For WSeS (single layer), I searched for the strain along the line at right angles to a shortest lattice vector under uniaxial stress that gives a mean nearest-neighbour distance of 2.4281 Å, within 0.0010 Å. The runs used Stillinger-Weber in LAMMPS. I can only run it at 0, +1, +2 and +3 %.

At +2 %, the first result is 2.4410 Å. Right now the value is too high. Since stretching a crystal usually moves its atoms apart, I moved to +1 %. The value there is 2.4341 Å.

The linear estimate from the last two runs is about +0.1 %. I used 0 %, the closest setting, and got 2.4274 Å. This is close enough to 2.4281 Å. The search ends after three runs.